For MnFeNi5Pt (Pmmm), the biaxial strain in the (001) plane is sought at which the maximum atomic spin moment equals 3.272 μB to within 0.005 μB. The runs use PBEsol in VASP 6.6.1. Calculations can be done at -4.5, -3, -1.5 and 0 % and at no other setting.

The first value, obtained at 0 %, is 3.310 μB.

A value that is too high at the outermost setting leaves a single direction open. The search therefore continues with −3 % and obtains 3.240 μB.

A straight line through the last two runs reaches the target at about −1.6 %. The nearest setting available is −1.5 %, which gives 3.275 μB.

This is within the tolerance, and the search ends.

All runs described in this section are collected in the following table in the order they were carried out.

| strain (%) | max. spin moment of an atom (μB) |
|---|---|
| 0 | 3.310 |
| −3 | 3.240 |
| −1.5 | 3.275 |